Using PBEsol in VASP, we calculate the electronic permittivity of 13 crystals that contain aluminium one at a time until we find one that reaches 5.768 within 0.200. The table below gives the minimum direct gap of every candidate, taken from earlier calculations.

| candidate | minimum direct gap (eV) |
|---|---|
| Sr2AlSbO6 (Fm-3m) | 2.179 |
| LiAlO2 (Pna2_1) | 5.133 |
| YAlCO (P6_3mc) | 2.111 |
| Al4AsP3 (I-42m) | 1.398 |
| CsAlO2 (Fd-3m) | 4.379 |
| ScAlCu2O4 (P-3m1) | 2.192 |
| ScAlO3 (R3c) | 4.815 |
| Al3InP4 (Amm2) | 1.377 |
| LaLuAl2O6 (I-42m) | 3.770 |
| AlCuS2 (R-3m) | 2.005 |
| KAlTe2 (I4/mcm) | 1.711 |
| ScAlO3 (R-3c) | 3.957 |
| Al4As3P (I-42m) | 1.342 |

Since earlier results for crystals that contain aluminium mostly pair a larger minimum direct gap with a lower electronic permittivity, we can use the minimum direct gap to steer the search among these candidates. For the first candidate, Al4As3P, the electronic permittivity comes to 9.223. Since the result is too high, LaLuAl2O6 comes next. Its minimum direct gap of 3.770 eV is larger. The calculation gives 4.433. As the last result is too low, we pick ScAlCu2O4, whose minimum direct gap of 2.192 eV is smaller, and find 5.899. For ScAlCu2O4 we obtain 5.899, which meets the target of 5.768, and we stop after three runs.